This section determines the number of layers required for BN (Fmm2) to reach an electron affinity of 1.217 eV within 0.030 eV. All runs were performed in VASP at the HSE03 level. All structures were relaxed beforehand with rev-vdW-DF2, and these geometries were kept for the present calculations. Calculations are available only at 1, 2, 3 and 4 layers.

The first run, at 1 layer, gave 1.069 eV.
A value that was too low was obtained with the first run, which used an extreme setting. Settings on one side only are left to be tried. 2 layers was run next and yielded 1.217 eV.
The target of 1.217 eV is thereby met within the tolerance, and the search was stopped.